Which pressure gives Cs2Pb2I3Br3 (Pmmm) a minimum direct gap of 0.96 eV, within 0.02 eV? Runs with PBEsol in VASP settle this. Only 0, 0.5, 1 and 2 GPa may be used as settings for the runs.

We start at 0 GPa and obtain 1.11 eV. The first run, at the outermost setting, gave a value that is too high. With that, the search can only move in one direction. Next comes 0.5 GPa, with a result of 1.01 eV.

Not far enough yet. Going on to 1 GPa gives 0.93 eV. No setting meets the tolerance. The neighbouring settings 0.5 GPa and 1 GPa give results either side of the target of 0.96 eV, but neither lies close enough. The nearer is 1 GPa, with 0.93 eV, and a straight line between the two results reaches 0.96 eV at about 0.81 GPa.